At which biaxial strain in its plane does the ionisation energy of BN (single layer) come to 5.88 eV, within 0.01 eV? The question was answered with PBE calculations carried out in GPAW. Runs are available at -1.5, -0.75, 0, +0.75 and +1.5 % and at no other settings, which means the setting in question can only be one of these.

The search begins at 0 %, where the result is 5.82 eV. This is too low, and since one run alone does not show which way to go, a second run is made at -0.75 %, giving 5.79 eV. A straight line through the last two runs reaches the target at about +1.50 %, so the nearest available setting, +1.5 %, is taken next and gives 5.88 eV. This satisfies the tolerance, and the search is complete.